At what share of Ge replaced by Al does the lattice parameter c of TiSiGe (Fdd2) reach 8.4286 Å, within 0.0040 Å? Calculations with PBE in CP2K answer the question. Runs were possible at a fixed set of values, namely 0, 25, 50, 75 and 100 %.

We start at 25 %. The result is 8.4649 Å. The result lies above the target. A second run, at 50 %, is needed to find the direction. It yields 8.4450 Å.

Drawing a straight line through the last two results points to about 71 %. The closest setting we can use is 75 %. It gives 8.4297 Å. This meets the target closely enough, and the search ends.